Which biaxial strain in the plane normal to [001] puts the volume per atom of ZnS (wurtzite) where I want it

Goal: a volume per atom of 20.50 Å³ for ZnS (wurtzite), within 0.04 Å³, by tuning the biaxial strain in the plane normal to [001]. Calculations: r2SCAN in the unnamed plane-wave code. For this, I am restricted to runs at 0, +0.45, +0.59, +2.28 and +3.15 %.

Starting at 0 %, I get 19.59 Å³.

So far the result is too low. I know that stretching a crystal usually gives it more volume, so the next setting to try was +0.59 %. It gave 19.75 Å³.

A straight line through the last two runs reaches the target at about +3.36 %. The nearest setting available is +3.15 %, which gives 20.47 Å³.

That matches 20.50 Å³ within tolerance. Done.

For the record, these are all the runs in the order they were made.

| strain (%) | volume per atom (Å³) |
|---|---|
| 0 | 19.59 |
| 0.59 | 19.75 |
| 3.15 | 20.47 |